The biaxial strain in the (0001) plane at which HfSnSe4 (P-3m1) reaches a given volume per atom

At what biaxial strain in the (0001) plane does the volume per atom of HfSnSe4 (P-3m1) come to 24.772 Å³, within 0.060 Å³? This is answered by calculations with PBE+D3(BJ), carried out in VASP. The settings covered by the runs are -1.6, -0.8, 0, +0.8 and +1.6 %. No other settings can be checked with this data.

The first setting tried is +0.8 %, and the result is 25.307 Å³. So far the value is too high. It is known that stretching a crystal usually gives it more volume. This points to 0 % as the next setting, and the run there gives 25.027 Å³. Drawing a straight line through the last two results puts the target near −0.73 %. The closest setting that can be used is −0.8 %, and it gives 24.738 Å³. This meets the target of 24.772 Å³ within the tolerance. The search took three runs in total.